### Searching over the shear strain between [1-100] and [0001] to reach a target mean nearest-neighbour distance for TaB2 (P6/mmm)

In this example we wanted to know at which shear strain between [1-100] and [0001] the mean nearest-neighbour distance of TaB2 (P6/mmm) reached 2.0006 Å, within 0.0010 Å. We answered this with MACE-MPA-0 calculations in MACE. We restricted ourselves to 0, +1.8, +3.6 and +5.4 %, because no calculations could be carried out at any other setting.

As a starting point we chose 0 %. The result was 2.0085 Å. We had started at one end of the range, and the result there was already too high. Because no setting lay further out on that side, the search could only continue in the other direction. The next run used +3.6 % and returned 1.9933 Å. A straight line through the last two runs reached the target at about +1.9 %. The nearest setting available was +1.8 %, which gave 2.0011 Å. That was close enough, and the search ended here.